## Screening films with (100) faces that contain fluorine by their ionisation energy

Our goal is an ionisation energy of 6.2 eV, within 0.2 eV, and the candidates are 12 films with (100) faces that contain fluorine. Each is calculated separately with PBE using Quantum ESPRESSO.

Before the search begins, it helps to recall the band gap of each candidate, which earlier calculations have already provided. These values are given in the following table.

\begin{tabular}{lrrr}
\hline
candidate & crystal structure & film & band gap (eV) \\
\hline
Mg2Zn2HF7(100) & – & 13 Å, H at the surface & 2.27 \\
HfNF(100) & Pmn2\_1 & 8.3 Å & 1.89 \\
Mg2Zn2ClF7(100) & – & 13 Å, Cl at the surface & 1.47 \\
YTeF(100) & P4/nmm & 6.1 Å & 1.26 \\
BiF3(100) & Pnma & 9.8 Å & 4.42 \\
Sr2MgZnP2F2(100) & – & 8 Å, Mg at the surface & 0.78 \\
Au4N3F3(100) & C2 & 9.0 Å & 0.28 \\
KAlF4(100) & – & 7 Å, F at the surface & 6.37 \\
BaCdSbF(100) & P4/nmm & 9.3 Å & 0.79 \\
Cs2PdI2F4(100) & C2/m & 17.7 Å & 1.06 \\
Sr2ZnCdP2F2(100) & – & 8 Å, Cd at the surface & 0.47 \\
AlFeF5(100) & Immm & 7.2 Å & 0.18 \\
\hline
\end{tabular}

For films with (100) faces that contain fluorine, earlier results suggest that the band gap and the ionisation energy tend to rise together: a larger band gap mostly comes with a higher ionisation energy. This guides the choice of candidates.

For the first candidate, Sr2MgZnP2F2(100), the ionisation energy is found to be 3.5 eV.

Because the last value is too low, the next candidate should have a larger band gap. BiF3(100), at 4.42 eV, is chosen and yields 7.7 eV.

Because the last value is too high, the next candidate should have a smaller band gap. HfNF(100), at 1.89 eV, is chosen and yields 4.3 eV.

Since the value lies below the target, we turn to a crystal with a larger band gap, namely Mg2Zn2HF7(100) with 2.27 eV, and obtain 6.2 eV.

With that, the search is over, since this crystal matches the target within the tolerance after four runs.